Goal: a band gap of 6.2 eV, within 0.2 eV, among 9 crystals that contain fluorine. Method: PBE+D3 in SIESTA 5.4.2, applied to one candidate after another.

The candidates and their known mean atomic mass:

| candidate | structure | mean atomic mass (u) |
|---|---|---|
| AuBiH2F2 | R3m | 74 |
| CaMgF4 | Pmn2_1 | 23 |
| CdF2 | fluorite | 50 |
| BaBrF | P4/nmm | 79 |
| NaLi3F4 | Pm-3m | 15 |
| CaMgF4 | Cmc2_1 | 23 |
| Sr2CaF6 | Immm | 37 |
| BaCaI2F2 | R3m | 78 |
| BaClF | P4/nmm | 64 |

Earlier results for crystals that contain fluorine show a trend. Those with a higher mean atomic mass mostly have a smaller band gap. We use this to guide the choice.

1. The first candidate is BaClF. Its band gap comes out as 5.9 eV.
2. The last result is too low. So the next candidate has a lower mean atomic mass: CdF2, at 50 u. It gives 3.0 eV.
3. The rule of thumb does not hold for CdF2. Its result moved away from the target. Clearly, the mean atomic mass is not the only factor. We are below the target. We pick a crystal with a lower mean atomic mass. That is CaMgF4 (Pmn2_1), with 23 u, and it gives 6.3 eV.

This crystal is the one sought. The search took three runs.